The aim is to find the strain along [001] under uniaxial stress at which the uniaxial stress of ZrNiPt2Si4 (Pm) equals -2.03 GPa to within 0.20 GPa. Calculations were performed with PBE in SIESTA 5.4.2. Within this data set, the setting takes the values -2.4, -1.2, +1.2 and +2.4 % only.

The search starts at -1.2 %, with a result of -0.92 GPa. The result is too high. The side of the next step is fixed by the fact that more stretching needs more tensile stress, and the run at -2.4 % gave -1.90 GPa. With this result inside the tolerance, the search is complete. It required two runs.